Goal for ZnFeCoSi (F-43m): find the pressure that gives a Fermi velocity of 2.14 ×10⁵ m/s, to within 0.01 ×10⁵ m/s. Runs are done in SIESTA at the PBE level. The available settings are 0, 3, 6 and 9 GPa, and no others can be run.

At 0 GPa the result is 2.05 ×10⁵ m/s.

Too low on the first run, which already used an extreme setting. The remaining choices all lie on one side. Trying 3 GPa: 2.07 ×10⁵ m/s.

The step helped but fell short. Next is 9 GPa, with 2.14 ×10⁵ m/s.

Target reached, and the search ends after three runs.